For Li3N (P6/mmm), the biaxial strain in the (0001) plane is varied until the density equals 1.36 g/cm³ within 0.01 g/cm³. Each run is a PBEsol calculation in VASP. The set of permitted settings is -2.4, -1.2, 0, +1.2 and +2.4 %. Runs outside this set are not possible.

The search starts at -2.4 %, which gives 1.39 g/cm³.

Stretching a crystal usually lowers its density. With the value too high, this points to -1.2 % as the next setting. Result: 1.36 g/cm³. The result meets the target of 1.36 g/cm³ within tolerance. The search ends after two runs.